At which biaxial strain in its plane does the film height of TiSnSeS3 (single layer) reach 2.971 Å, within 0.006 Å? I answer this with LDA calculations in VASP. Only the following settings can be used for a run: 0, +1, +2 and +3 %.

The run at 0 % comes first and gives 3.049 Å. Because the first run, at the end of the range, gave a value that was too high, I could only move in one direction. I chose +2 % and obtained 2.974 Å. The value is within the tolerance, which completes the search in two runs.